Worked exercise: using PBE in VASP 6.6.1, determine the biaxial strain in the (001) plane for which the minimum direct gap of Na5AuSO2 (P4/mmm) equals 2.25 eV to within 0.01 eV. Runs are available at -2.4, -1.6, -0.8 and 0 % only, so the answer must be sought among these settings.

We begin at 0 % and obtain 2.18 eV. With the first run made at a limit of the range and its value too low, settings on only one side are left for consideration. -0.8 % is selected next. The result is 2.21 eV. A straight line through the last two runs reaches the target at about -1.87 %. The nearest available setting is -1.6 %, which gives 2.24 eV. This meets the target of 2.25 eV within the tolerance, and the search ends after three runs.